This part asks at which pressure the mean nearest-neighbour distance of MgAlInO4 (R3m) comes to 1.9291 Å, with a tolerance of 0.0010 Å. To answer this, calculations were run with PBEsol in VASP 6.6.1. No settings other than 0, 2, 4 and 6 GPa can be used in the calculations.

The first run, at 6 GPa, gives 1.9224 Å.
The current result is too low. From physics it is known that pressure usually brings the atoms closer together. Following this, the next run used 4 GPa and gave 1.9292 Å.
This meets the target of 1.9291 Å within the tolerance, and the search ends.